### Finding a crystal with a given work function among sheets that contain bromine

This study searches among 12 sheets that contain bromine for one with a work function of 4.978 eV, to within 0.030 eV, calculating candidates one by one with PBEsol in the unnamed plane-wave code. Previous calculations supply the mean nearest-neighbour distance of all candidates, as shown in the table below.

```json
[
  {"candidate": "CdFeBr4", "mean nearest-neighbour distance (Å)": 2.6231},
  {"candidate": "MnFeBr4", "mean nearest-neighbour distance (Å)": 2.6010},
  {"candidate": "GaNiS2Br2", "mean nearest-neighbour distance (Å)": 2.3515},
  {"candidate": "CoPd5Br2", "mean nearest-neighbour distance (Å)": 2.6434},
  {"candidate": "CrNiS2Br2", "mean nearest-neighbour distance (Å)": 2.3335},
  {"candidate": "VBrO", "mean nearest-neighbour distance (Å)": 2.1296},
  {"candidate": "Ca2CuBr2O2", "mean nearest-neighbour distance (Å)": 2.3698},
  {"candidate": "FeBrCl", "mean nearest-neighbour distance (Å)": 2.4725},
  {"candidate": "RuBr3", "mean nearest-neighbour distance (Å)": 2.4762},
  {"candidate": "CuBrCl", "mean nearest-neighbour distance (Å)": 2.2960},
  {"candidate": "VPd5Br2", "mean nearest-neighbour distance (Å)": 2.6611},
  {"candidate": "ZnPd5Br2", "mean nearest-neighbour distance (Å)": 2.6277}
]
```

In earlier results for sheets that contain bromine, candidates with a larger mean nearest-neighbour distance have mostly had a smaller work function. This is used here to narrow the choice.

1. The search starts with CuBrCl. Its calculated work function is 6.130 eV.
2. To bring the value down toward the target, we move to a larger mean nearest-neighbour distance with VPd5Br2, whose mean nearest-neighbour distance is 2.6611 Å. Its result is 4.805 eV.
3. A straight line through the last two results puts the target at a mean nearest-neighbour distance of about 2.6134 Å. Of the candidates left, CdFeBr4 (2.6231 Å) comes nearest, and it gave 5.187 eV.
4. Joining the last two results with a straight line points to a mean nearest-neighbour distance of about 2.6439 Å. Among those still untried, CoPd5Br2 (2.6434 Å) is nearest, and its result is 4.981 eV.

This is the crystal the search was looking for, so no further candidates need to be checked.